Finding the biaxial strain in the (001) plane that gives Ti3VO8 (Cm) the wanted density

I want to know at which biaxial strain in the (001) plane the density of Ti3VO8 (Cm) comes to 3.93 g/cm³, within 0.01 g/cm³. To find out, I run PBEsol calculations in Quantum ESPRESSO. For this question, I am limited to -3, -2, -1 and 0 %.

My first run is at 0 %. The result is 3.81 g/cm³. My result is too low at this point. Since stretching a crystal usually lowers its density, the next setting should be −1 %. It gives 3.86 g/cm³. A straight line through the last two runs reaches the target at about −2.4 %. The nearest setting available is −2 %, which gives 3.90 g/cm³. If I draw a straight line through the last two results, it meets the target near −2.8 %. I run the closest available setting, −3 %, and obtain 3.93 g/cm³. With this I have reached 3.93 g/cm³ within the tolerance, after four runs in all.